## Strain along [010] under uniaxial stress and the Fermi velocity of TiAl2Cu (Imm2)

At which strain along [010] under uniaxial stress does the Fermi velocity of TiAl2Cu (Imm2) reach 3.326 ×10⁵ m/s, within 0.009 ×10⁵ m/s? PBE calculations in VASP 6.6.1 answer this. Calculations are available only at 0, +1.5, +3 and +4.5 %.

Starting at 0 %, the run gives 3.266 ×10⁵ m/s.

Because the first run, at the end of the range, gave too low a value, all remaining candidates lie on one side. The next is +3 %, with a result of 3.382 ×10⁵ m/s.

A straight line through the last two runs reaches the target at about +1.6 %. The nearest available setting, +1.5 %, gives 3.324 ×10⁵ m/s.

With 3.324 ×10⁵ m/s at +1.5 %, the result is within tolerance, and the search ends after three runs.